We're looking through 14 films that contain aluminium for an ionisation energy of 4.815 eV, with a tolerance of 0.070 eV. The ionisation energy of each candidate is calculated with PBEsol+D3(BJ) in GPAW as we go. Just so it's clear where the structures come from, they had been relaxed with PBEsol beforehand, not with the method used for these values.

The table below lists the band gap of each candidate, known from earlier calculations.

| candidate | crystal structure | film | band gap (eV) |
|---|---|---|---|
| Al2PN(11-20) | R3m | 6.9 Å | 1.327 |
| Al2In2BAs5(010) | Cm | 7.9 Å | 0.841 |
| AlN(110) | zinc blende | 9.3 Å | 2.636 |
| AlGaSbP(11-20) | P3m1 | 16.4 Å | 0.402 |
| Mg4AlSb(11-20) | R-3m | 4.7 Å | 0.401 |
| Al7As5P2(110) | – | 14 Å, P at the surface | 0.716 |
| AlGa2SbAs2(010) | Imm2 | 8.3 Å | 0.702 |
| AlGaPN(11-20) | P3m1 | 5.2 Å | 1.025 |
| LiAlO2(001) | P4_12_12 | 9.4 Å | 3.826 |
| AlInAs2(11-20) | R3m | 10.4 Å | 0.790 |
| AlIn2SbP2(100) | Imm2 | 10.5 Å | 0.655 |
| AlGaO3(11-20) | R3c | 7.3 Å | 2.281 |
| Al3InAs4(010) | Cm | 10.2 Å | 0.761 |
| AlGa2P3(100) | I-4m2 | 7.7 Å | 1.228 |

Earlier results for films that contain aluminium show that those with a larger band gap mostly have a higher ionisation energy, so we use that to choose.

1. Our first calculation is for Al2In2BAs5(010), which comes to 5.178 eV.
2. That is too high, so a crystal with a smaller band gap comes next: Mg4AlSb(11-20), with a band gap of 0.401 eV. It gives 3.757 eV.
3. From a straight line through the last two results, we'd want a band gap around 0.729 eV. That points to Al7As5P2(110) (0.716 eV), with a result of 5.411 eV.
4. Taking a straight line through the last two results, the target lands at a band gap near 0.602 eV, so we try AlIn2SbP2(100), at 0.655 eV, and get 4.840 eV.

That matches 4.815 eV, so the search ends here after four runs.